It is to be determined at which strain along [100] under uniaxial stress the volume per atom of Rb2CaHfSe4 (C2/m) is 28.686 Å³, with a tolerance of 0.030 Å³. PBEsol calculations in GPAW are used for this. The choice of setting is confined to 0, +1.2, +2.4 and +3.6 %, as runs cannot be performed anywhere else.

A first run was made at 0 %, giving 28.354 Å³. Because stretching a crystal usually gives it more volume, a value that is too low indicates on which side the next setting should lie. The run is therefore made with +1.2 %. It gives 28.522 Å³. A straight line through the last two runs reaches the target at about +2.4 %. The nearest available setting, +2.4 %, was run next and gave 28.699 Å³. This agrees with the target of 28.686 Å³ within the tolerance. The search is therefore completed, after three runs.

The runs reported so far are collected in the following table, in the order in which they were made.

```json
[
  {"strain (%)": 0, "volume per atom (Å³)": 28.354},
  {"strain (%)": 1.2, "volume per atom (Å³)": 28.522},
  {"strain (%)": 2.4, "volume per atom (Å³)": 28.699}
]
```